## Finding the pressure at which Te3O4 (Pmmm) has the desired mean nearest-neighbour distance

Calculations with PBE+D3(BJ), run in VASP, are used to find the pressure that gives Te3O4 (Pmmm) a mean nearest-neighbour distance of 2.087 Å within 0.002 Å. Only the settings 0, 2, 4, 6 and 8 GPa are available for runs.

The first run, at 2 GPa, gives 2.077 Å. As pressure usually brings the atoms closer together, and the present result is too low, the setting 0 GPa lies on the appropriate side. Its run gives 2.086 Å. This is within the tolerance, and the search ends here.